Matching a required Young's modulus within crystals that contain magnesium

Candidates are taken from 10 crystals that contain magnesium and calculated one by one with Quantum ESPRESSO 7.5 at the PBEsol level, until one has a Young's modulus within 5.00 GPa of 36.52 GPa. Values of the volume per atom, known from earlier calculations, are:

\begin{tabular}{lr}
\hline
candidate & volume per atom (Å³) \\
\hline
Ca2MgS3 (Immm) & 20.73 \\
MgNiAs (half-Heusler) & 15.63 \\
MgSe (wurtzite) & 26.07 \\
MgCdS2 (I-42d) & 23.61 \\
CaMgC2O6 (R-3) & 10.63 \\
Mg3HgSe4 (P-43m) & 26.78 \\
Na2MgZnAs2 (P-4m2) & 21.12 \\
MgAlInO4 (R3m) & 11.17 \\
Ba2MgWO6 (Fm-3m) & 13.15 \\
MgAl2Se4 (spinel) & 22.07 \\
\hline
\end{tabular}

In earlier results for crystals that contain magnesium, volume per atom and Young's modulus mostly move in opposite directions: a larger volume per atom means a lower Young's modulus. This informs which candidate is tried.

MgAlInO4 is calculated first. Result: 176.41 GPa.

The value is too high. MgSe, whose volume per atom is larger at 26.07 Å³, is calculated next and gives 39.42 GPa.

Search complete: this crystal meets 36.52 GPa.